At which biaxial strain in the (0001) plane does the band gap of InS (P-6m2) reach 0.991 eV, within 0.040 eV? Calculations with PBE+D3(BJ) in GPAW 26.7.0 answer this. Only the values -1.5, 0, +1.5 and +3 % can be sampled in the calculations.

The search begins at +3 %, which gives 0.213 eV.
Run one used the outermost setting, and the value came out too low. The remaining settings are all on one side. The search moved to +1.5 %. This run gave 0.480 eV.
A straight line through the last two runs reaches the target at about −1.4 %. The nearest available setting is −1.5 %, which gives 1.016 eV.
The result is within the tolerance, so the search stops. In total we made three runs.